The aim of this experiment is to find the shear strain between [010] and [001] at which Al3Ga2InAs6 (Pm) has a band gap of 0.686 eV, with a tolerance of 0.004 eV. The runs use PBEsol in GPAW. Within this protocol, a run can be made at each of 0, +1.5, +3 and +4.5 %, and at no setting outside this list.

We begin at +4.5 %, which yields 0.644 eV.

At the outer end of the range, the first run fell short of the target. This leaves one direction open, and the protocol continues with +1.5 %. The value obtained there is 0.717 eV.

From the last two results a linear estimate of +2.8 % follows. The nearest available setting to this is +3 %, which gives 0.686 eV.

With this the target of 0.686 eV is met within the tolerance, and the search is complete.